Among 13 crystals that contain phosphorus, we searched for one with a minimum direct gap of 1.6 eV to within 0.1 eV. Each candidate was calculated in turn with LDA as implemented in FLEUR. The crystal structures had been relaxed beforehand with a different method, PBE. The table below gives the known mean atomic mass for each candidate.

```
candidate,mean atomic mass (u)
GaIn2P3 (P3m1),65
GaBPN (P3m1),31
B6P (R-3m),14
Ga4AsP3 (P-43m),56
Al2InP3 (Imm2),44
LiBeP (P4/nmm),16
AlInP2 (P-4m2),51
In2PCl (Pmn2_1),74
Al3InAs2P2 (Pm),51
Al4AsP3 (P-43m),34
Li3LaBiP (P3m1),67
B2PN (R3m),17
GaB3P4 (P-43m),28
```

Among crystals that contain phosphorus, a higher mean atomic mass mostly goes with a smaller minimum direct gap, according to earlier results. We use this to guide the search.

For the first candidate, Li3LaBiP, the minimum direct gap came out as 0.9 eV.

Since the value was below the target, we chose a crystal with a lower mean atomic mass. The choice was Al2InP3, at 44 u, which gave 1.6 eV.

It is therefore the crystal that was looked for. The search required two runs.